On the thickness of a film with (110) faces required for a given density of states near the Fermi level of TaAl (P4/mmm)

This section seeks the thickness of a film with (110) faces that brings the density of states near the Fermi level of TaAl (P4/mmm) to 0.61 states/eV per atom within 0.01 states/eV per atom, using a series of PBEsol calculations in GPAW. The set of settings at which calculations were possible is limited to 6, 7.9, 9.9 and 11.9 Å.

The starting point is 11.9 Å, for which the calculation returns 0.55 states/eV per atom. A value that is too low at an extreme setting leaves only one direction open. Accordingly, 7.9 Å was examined next, and it gave 0.61 states/eV per atom. The target is thus reached within the tolerance, and the search ends here.